# Search for a target electron affinity among sheets that contain sulfur

To find which of 9 sheets that contain sulfur had an electron affinity of 4.61 eV (tolerance 0.06 eV), I calculated the electron affinity candidate by candidate using GPAW 26.7.0 with HSE06@PBE. Before these runs, the structures had already been relaxed with rev-vdW-DF2. I started from the band gap values that earlier calculations had produced for the candidates:

\begin{tabular}{lrr}
\hline
candidate & form & band gap (eV) \\
\hline
PtSnSe3S & 2 layers & 1.15 \\
PtS2 & 2 layers & 1.56 \\
MoS2 & 2 layers & 1.86 \\
Ge2Sb2S5 & single layer & 0.97 \\
Ge6Sn2Se5S3 & single layer & 1.52 \\
GaSBr & 2 layers & 2.24 \\
ZrSeS & 3 layers & 1.49 \\
GePbS3 & single layer & 3.09 \\
SnSO4 & single layer & 5.61 \\
\hline
\end{tabular}

I relied on a trend seen in earlier results for sheets that contain sulfur: a larger band gap mostly came with a smaller electron affinity.

First I calculated ZrSeS. Its electron affinity was 4.81 eV. That was too high, so I took a crystal with a larger band gap next: MoS2, with a band gap of 1.86 eV. It gave 3.84 eV. The last two points, on a straight line, pointed to a band gap of about 1.57 eV. Among the remaining crystals, PtS2 with 1.56 eV was closest. It gave 4.62 eV. With this crystal inside the tolerance, the search was complete after three runs.